HgF2 (fluorite): finding the pressure that gives the wanted mean nearest-neighbour distance

The mean nearest-neighbour distance of HgF2 (fluorite) should come to 2.3821 Å (tolerance 0.0030 Å). The pressure is varied, and each setting is calculated with PBEsol in Quantum ESPRESSO. We can set up runs at 0, 2.5, 5 and 10 GPa and at no other setting.

The first setting tried is 0 GPa, which gives 2.4014 Å.

Current value too high. As pressure usually brings the atoms closer together, 2.5 GPa is the setting to try now. It gives 2.3830 Å. That is within the tolerance of the target, so the search stops here.